Calculations with PBEsol in VASP tell us at which pressure the lattice parameter c of ZrTiO4 (P-4m2) equals 5.105 Å within 0.007 Å. Only the settings 0, 3, 6 and 12 GPa are available for a run, and the search stays within them.

The search begins at 0 GPa, which gives 5.146 Å. So far the value is too high. We know that pressure usually shortens the lattice parameters. This points to 6 GPa as the next setting, and it yields 5.064 Å.

A straight line through the last two runs reaches the target at about 3.0 GPa. The nearest available setting is 3 GPa, and it gives 5.103 Å. This lies within the tolerance, so the search stops after three runs.

The following table collects all the runs from this section in the order of calculation.

```
pressure (GPa),c (Å)
0,5.146
6,5.064
3,5.103
```